# Tuning the minimum direct gap of Zr2HfPb3O9 (P3m1) by biaxial strain in the (0001) plane

At what biaxial strain in the (0001) plane does the minimum direct gap of Zr2HfPb3O9 (P3m1) come to 2.983 eV, within 0.001 eV? Calculations with PBEsol in GPAW 26.7.0 will settle this. We should keep in mind that runs can only be made at the following settings: -1.5, 0, +1.5 and +3 %.

At 0 %, the starting point, the result is 2.981 eV. That is too low, and from one run we cannot tell which way to go. So we try +3 % as well, which gives 2.881 eV. We moved further from the target with that step. At -1.5 %, on the opposite side, the result is 2.983 eV. The result is close enough to the target of 2.983 eV, and no further runs are needed.